**Solution: choosing the biaxial strain in the (0001) plane that gives Sb2S3 (R-3m) its wanted strain normal to the plane**

Question: which biaxial strain in the (0001) plane gives Sb2S3 (R-3m) a strain normal to the plane of -2.26 %, within 0.20 %? It is answered by runs with r2SCAN+D3(BJ) in VASP. The setting must be one of -2.4, -1.2, +1.2 and +2.4 %, as no other runs are possible.

Run one is made at +1.2 % and gives -1.15 %. Here the value is too high. It is known that a crystal that is stretched in a plane usually gets thinner across it, so +2.4 % is chosen next. The run gives -2.33 %. This is within the tolerance, so the search ends here. An interpolation between the runs puts exactly -2.26 % at about +2.33 %.